To find which of 10 crystals that contain magnesium has a bulk modulus of 41.22 GPa, within 2.00 GPa, we run PBEsol calculations in the unnamed code on one candidate at a time. The table below lists the formation energy of every candidate, taken from earlier calculations.

```
candidate,structure,formation energy (eV/atom)
MgSn2P2,R-3m,-0.260
MgTiZnSnO6,R3,-2.292
Mg2ZnHgTeS3,Cm,-0.831
Mg2ZnCdSe4,I-42m,-0.909
MgPb2SeS2,P-3m1,-0.796
SrMgO4,P2_1/c,-1.814
Li4MgZnSiGeO8,Pm,-2.280
Mg2Zn2CdTe5,Imm2,-0.553
Mg2Be2TeSe3,R3m,-0.742
CaMgSe2,C2/m,-1.530
```

Among crystals that contain magnesium, a higher formation energy mostly goes with a lower bulk modulus, according to earlier results. This helps us choose.

First comes Mg2ZnCdSe4: 52.37 GPa.

This lies above the target. A crystal with a higher formation energy comes next, namely Mg2Be2TeSe3 (-0.742 eV/atom), and the result is 53.23 GPa.

Against the rule of thumb, Mg2Be2TeSe3 took us away from the target. The formation energy alone does not decide the result, so the search goes on. Since the value is too high, the next candidate has a higher formation energy: Mg2Zn2CdTe5 with -0.553 eV/atom, giving 42.14 GPa.

That is close enough to the target of 41.22 GPa, so this crystal is the answer.